## How the biaxial strain in the (001) plane controls the volume per atom of Ba3Al2Sn2 (Immm)

We seek the biaxial strain in the (001) plane at which Ba3Al2Sn2 (Immm) has a volume per atom of 37.26 Å³. A deviation of 0.06 Å³ is accepted. The volume per atom is calculated with r2SCAN, using VASP. Calculations are available only at the following settings: 0, +0.8, +1.6 and +2.4 %.

The first run, at 0 %, gives 36.01 Å³.
The current value is too low. We recall that stretching a crystal usually gives it more volume. This points to +1.6 % as the next setting, and the calculation gives 36.83 Å³.
The last two runs define a straight line. It meets the target at roughly +2.44 %. The closest setting available is +2.4 %, with a result of 37.25 Å³.
That value falls within the tolerance, and the search stops here.